The question addressed here is which strain along [100] under uniaxial stress gives ZrHfAs2P2 (Pm) a transverse strain of -0.3 %, with a tolerance of 0.1 %. The answer is obtained from PBE calculations in VASP 6.6.1. The set of admissible settings is restricted to -2.4, -1.2, +1.2 and +2.4 %.

Starting at -1.2 %, the value obtained is 0.3 %. At this stage the result is too high. It is known that a crystal that is stretched in one direction usually shrinks across it. The search therefore moves to +2.4 %, where the calculated value is -0.6 %. A linear estimate based on the last two results places the target near +1.2 %. The run is made at the closest available setting, +1.2 %, and yields -0.3 %. This value agrees with the target of -0.3 % within the tolerance, so no further run is required.

The table below lists each of the runs described above in the sequence in which they were carried out.

| strain (%) | transverse strain (%) |
|---|---|
| -1.2 | 0.3 |
| 2.4 | -0.6 |
| 1.2 | -0.3 |